**Finding the biaxial strain in the (001) plane that gives NiPdPt2Si4 (Pm) a chosen density**

The biaxial strain in the (001) plane is adjusted until the density of NiPdPt2Si4 (Pm) lies within 0.010 g/cm³ of 9.597 g/cm³. Each run uses MACE-MPA-0 as implemented in MACE. Only the settings -1.5, -0.75, 0, +0.75 and +1.5 % are accessible in the calculations.

A first calculation is made at +1.5 %. It yields 9.524 g/cm³. The last result was too low. The correction follows from the fact that stretching a crystal usually lowers its density. The next run was made at 0 %. This gave 9.662 g/cm³. The last two runs suggest, by a linear estimate, a setting of about +0.71 %. The closest available one is +0.75 %. It gives 9.592 g/cm³. With this result, the target of 9.597 g/cm³ is met within the tolerance. The search is complete.